I wanted to know at which pressure the effective electron mass of ZnSn3O4 (P4mm) reaches 0.43 mₑ, within 0.01 mₑ. I answered this with calculations using LDA in CP2K 2026.2. The crystal structures come from an earlier relaxation with r2SCAN+rVV10. My runs can be set up at 0, 1.5, 3 and 4.5 GPa and nowhere else.

My first run was at 0 GPa, and the result is 0.53 mₑ.

My first run used a setting at one end of the range, and its value came out too high. That leaves only the settings on one side, so I ran 1.5 GPa next. It gives 0.48 mₑ.

A straight line through the two latest runs points to about 3.0 GPa. The nearest available setting is 3 GPa, where I obtained 0.46 mₑ.

A straight line through the last two runs reaches the target at about 5.3 GPa. The nearest setting available is 4.5 GPa, which gives 0.43 mₑ.

I accepted this value, since it lies within the tolerance, and made no further runs.